Which of 10 crystals of space group Pa-3 reaches a heat capacity at 300 K of 21.0 J/(K·mol of atoms), within 0.1 J/(K·mol of atoms)? To answer this, I computed the heat capacity at 300 K of one candidate at a time with PET-OMAD-S in UPET.

The table below gives the known mean atomic mass of every candidate.

| candidate | mean atomic mass (u) |
|---|---|
| RuSe2 | 86.3 |
| SnO2 | 50.2 |
| RuS2 | 55.1 |
| CoSe2 | 72.3 |
| NiAs2 | 69.5 |
| PtP2 | 85.7 |
| FeTe2 | 103.7 |
| CuSe2 | 73.8 |
| FeSe2 | 71.3 |
| PtBi2 | 204.3 |

The choice of candidates was guided by earlier results for crystals of space group Pa-3, in which a higher mean atomic mass was mostly accompanied by a higher heat capacity at 300 K.

I began with RuSe2 and found a heat capacity at 300 K of 23.2 J/(K·mol of atoms). This is too high, so I turned to a crystal with a lower mean atomic mass: SnO2, whose mean atomic mass is 50.2 u. It gave 19.2 J/(K·mol of atoms). A linear estimate from the last two results places the target near a mean atomic mass of 66.4 u. The nearest remaining candidate is NiAs2, with 69.5 u, which gave 23.4 J/(K·mol of atoms). Drawing a straight line through the two most recent points, I expect the target at a mean atomic mass of roughly 58.5 u. I therefore calculated RuS2, whose mean atomic mass of 55.1 u is the closest left, and obtained 21.1 J/(K·mol of atoms). This crystal is therefore the one I was looking for.